This part records a search among 16 crystals that contain germanium for a band gap of 2.3 eV, within 0.2 eV. Each candidate was calculated on its own with TPSS in VASP. The structures used here had already been relaxed with r2SCAN.

The table below gives the known mean atomic mass of every candidate.

\begin{tabular}{lr}
\hline
candidate & mean atomic mass (u) \\
\hline
ZrHfGe2O8 (I-4) & 45.2 \\
Si9GeC2 (Cm) & 29.1 \\
Mo2SiGe3 (Pm) & 73.0 \\
Hf2GeSnO8 (Pmmn) & 56.4 \\
Ge3Se2S (Immm) & 68.0 \\
CoPt3Si3Ge (Pm) & 100.1 \\
Ni2Pt2SiGe3 (Pm) & 94.2 \\
GeSn2Pb7 (Imm2) & 176.0 \\
GeO2 (Pccn) & 34.9 \\
La3AgGeS7 (P6\_3) & 68.5 \\
ZnGa2GeN4 (I-42m) & 41.7 \\
PdMoGe (P4/nmm) & 91.7 \\
GeSn2Te2Se (P3m1) & 107.4 \\
Ti2GeO6 (C222) & 29.4 \\
Si3Ge2 (C2/m) & 45.9 \\
Zr2HfGeO8 (Amm2) & 46.8 \\
\hline
\end{tabular}

The choice of candidates follows earlier results for crystals that contain germanium: there, those whose mean atomic mass is higher mostly have a band gap that is smaller.

I calculated Ti2GeO6 first. The result was 3.9 eV.

The result was above the target, so the next run was Ge3Se2S, with its higher mean atomic mass of 68.0 u. It gave 0.0 eV.

From a linear estimate through the last two results, the target lies near a mean atomic mass of 45.2 u. The closest remaining candidate is ZrHfGe2O8, at 45.2 u. It gave 4.3 eV.

Following a straight line through the last two results leads to a mean atomic mass of about 55.8 u. I ran Hf2GeSnO8, the nearest remaining candidate at 56.4 u, and obtained 2.3 eV.

That matches the target of 2.3 eV within the tolerance, which makes this crystal the one sought. The search took four runs.